# CaLiGaAs2 (P3m1): biaxial strain in the (0001) plane needed for a chosen mean nearest-neighbour distance

Target: a mean nearest-neighbour distance of 2.570 Å for CaLiGaAs2 (P3m1), within 0.002 Å, to be reached by adjusting the biaxial strain in the (0001) plane. Runs use r2SCAN in GPAW. Runs are possible only at -3.6, -2.4, -1.2 and 0 %.

The first run, at 0 %, gives 2.575 Å. Current result too high, and stretching a crystal usually moves its atoms apart, so the search moves to -2.4 %. Result: 2.550 Å.

With the target between the values at -2.4 % and 0 %, the run at -1.2 % gives 2.563 Å. No available setting gives 2.570 Å within the tolerance. Between the neighbours -1.2 % and 0 % it would be reached at about -0.5 %, judging by a straight line through their results. Closest run: 0 %, 2.575 Å.